Question: which of 9 crystals of two elements has a volume per atom of 17.35 Å³, within 0.50 Å³? The volume per atom is calculated one candidate at a time with PBE+D3(BJ) in VASP.

The table lists the mean atomic mass, known beforehand, for each candidate.

```
candidate	mean atomic mass (u)
PtP (wurtzite)	113
PbF2 (fluorite)	82
RbTe4 (P4/mmm)	119
NbTe2 (C2/m)	116
CeO2 (fluorite)	57
SO (R3m)	24
TiNi (CsCl type)	53
NbSi2 (P6_222)	50
VS2 (CdI2 type)	38
```

For crystals of two elements, earlier results link mean atomic mass and volume per atom: where the mean atomic mass is higher, the volume per atom is mostly larger as well. This sets the order of the search.

The search starts at PtP, which gives a volume per atom of 18.51 Å³.

Above target. Next is PbF2, with a lower mean atomic mass of 82 u: 17.60 Å³.

This crystal matches the target within the tolerance, which ends the search after two runs.